Sought is a crystal among 10 crystals that contain gallium whose formation energy lies within 0.10 eV/atom of -2.92 eV/atom. Calculations use MACE-MPA-0 in MACE, one candidate after another. Earlier calculations give the following values of mean nearest-neighbour distance for the candidates.

\begin{tabular}{lrr}
\hline
candidate & structure & mean nearest-neighbour distance (Å) \\
\hline
GaAgO2 & I-42d & 2.010 \\
LiGaO2 & I4\_1/amd & 1.983 \\
AlGa2InBi3As & Cm & 2.663 \\
Al3GaIn4P8 & P3m1 & 2.442 \\
La2ScGaO6 & P4/mmm & 2.128 \\
LaGaInCo & Cmmm & 2.673 \\
YSc2GaSiO8 & Cm & 1.939 \\
Sc3GaN4 & C2/m & 2.206 \\
Ti2GaCuO6 & P4/mmm & 2.073 \\
GaInAg2S4 & I-42m & 2.410 \\
\hline
\end{tabular}

Among crystals that contain gallium, a larger mean nearest-neighbour distance has mostly gone with a higher formation energy in earlier results, so the search uses this as a guide.

The search begins with Ti2GaCuO6, which gives -1.87 eV/atom.

Since the value is too high, the search moves to a smaller mean nearest-neighbour distance. The choice is YSc2GaSiO8 (1.939 Å), which gives -2.98 eV/atom.

Here the crystal meets the target of -2.92 eV/atom, and no further candidates need checking.